**Search over share of Cd replaced by Hg for the lattice parameter c of CdCN2 (R-3m)**

This search looks for the share of Cd replaced by Hg at which the lattice parameter c of CdCN2 (R-3m) comes to 5.283 Å, to within 0.001 Å. SCAN+rVV10 calculations, run in VASP. The grid of settings is fixed at 0, 33.3, 66.7 and 100 %, so every run has to use one of these.

The first calculation, at 100 %, returns 5.287 Å.

Too high on the first run, which already used an extreme setting. The search can only continue on the opposite side. 66.7 % gives 5.283 Å.

That meets the target of 5.283 Å within tolerance. Search closed after two runs.